# Choice of biaxial strain in the (0001) plane for a target maximum zone-centre phonon frequency without LO shift of CdCO3 (R-3c)

Runs with PBEsol in VASP determine at which biaxial strain in the (0001) plane the maximum zone-centre phonon frequency without LO shift of CdCO3 (R-3c) comes to 1359 cm⁻¹, within 2 cm⁻¹. Only the settings 0, +1.5, +3 and +4.5 % are accessible to the calculations.

The first run, at 0 %, gives 1389 cm⁻¹. With the value of the first run too high at the extreme setting, the search can proceed in one direction only. It continues with +1.5 %, giving 1380 cm⁻¹. The last two runs, joined by a straight line, point to about +5.0 %. The nearest setting, +4.5 %, gives 1359 cm⁻¹. This satisfies the target within tolerance, and the search ends.

Summary of all runs in order of execution:

```
strain (%)  max. phonon at Γ, no LO shift (cm⁻¹)
0                                           1389
1.5                                         1380
4.5                                         1359
```